Which of 12 point defects in crystals that contain indium has a substitution energy of 2.677 eV, within 0.100 eV, is determined by calculating the substitution energy for one candidate at a time with LDA in VASP 6.6.1.

Listed below is the distance to the site's neighbours of every candidate, as known from earlier calculations.

| candidate | crystal structure | defect | mean distance to neighbours (Å) |
|---|---|---|---|
| LiInTeO | Pmm2 | Sn-doped, cell of 32 atoms | 2.25 |
| GaInO3 | P6_3/mmc | Zn-doped, cell of 30 atoms | 2.08 |
| InIrBi | half-Heusler | Sb-doped, cell of 24 atoms | 2.70 |
| AlIn2Sb2As | Imm2 | Ge-doped, cell of 30 atoms | 2.64 |
| ScInCu2O4 | P-3m1 | Sn-doped, cell of 32 atoms | 2.15 |
| AlInSbN | R3m | Si-doped, cell of 28 atoms | 2.36 |
| Ga2InSbAs2 | P3m1 | Se-doped, cell of 24 atoms | 2.57 |
| Al4InSbAs4 | Imm2 | Ga-doped, cell of 30 atoms | 2.53 |
| ScGaIn4N6 | P3m1 | Sn-doped, cell of 36 atoms | 2.07 |
| AlGa2InO6 | R3 | Sn-doped, cell of 40 atoms | 2.17 |
| TiMnIn2O6 | P-6m2 | Sn-doped, cell of 30 atoms | 2.43 |
| MgAl2InSi2 | Pmn2_1 | Sn-doped, cell of 24 atoms | 2.92 |

The choice is guided by earlier results for point defects in crystals that contain indium, in which a larger distance to the site's neighbours mostly came with a lower substitution energy.

For Ge-doped AlIn2Sb2As, the first candidate, a substitution energy of 1.158 eV is obtained. With the result too low, Sn-doped TiMnIn2O6 is calculated next, as its distance to the site's neighbours of 2.43 Å is smaller. The value obtained is 0.519 eV. A step away from the target is seen for Sn-doped TiMnIn2O6, against the rule of thumb. The distance to the site's neighbours is thus not all that matters. The search is resumed. As the last value lies below the target, Zn-doped GaInO3, with a smaller distance to the site's neighbours of 2.08 Å, follows. It yields 2.624 eV. This result is close enough to 2.677 eV, and the crystal is taken as the one sought. In total, three runs were made.